The task is to identify which of 15 crystals of space group Cm has a shear modulus of 43.57 GPa, within 4.00 GPa. The shear modulus is calculated for one candidate at a time with PET-OMat-S in UPET 0.3.1.

The following table summarises the mean nearest-neighbour distance of the candidates, taken from earlier calculations.

```
candidate    mean nearest-neighbour distance (Å)
ZnCdHgS3                                    2.44
GaIn2SbAs2                                  2.60
Ta4Nb4P3C5                                  2.31
Nb3CrC2                                     2.10
Ge4TeSe2S5                                  2.48
Ta2W4C5N                                    2.21
Si9Ge2Sn                                    2.39
MnZn2Cd3O6                                  2.07
Mg3Cd4Te6Se                                 2.78
Ta3NbAsP3                                   2.55
Zn4Be2Se3S3                                 2.27
MgZnPb2Te4                                  2.83
In4SbPN2                                    2.33
Mg4CdO5                                     2.01
GaIn3Sb4                                    2.79
```

For crystals of space group Cm, earlier results indicate that the shear modulus is mostly lower where the mean nearest-neighbour distance is larger. This trend is used to select the next candidate. For MnZn2Cd3O6, the first candidate, the calculated shear modulus is 24.69 GPa. With the result too low, a candidate with a smaller mean nearest-neighbour distance is selected, namely Mg4CdO5 at 2.01 Å. It yields 42.67 GPa. This crystal meets the target of 43.57 GPa within the tolerance and is the one sought.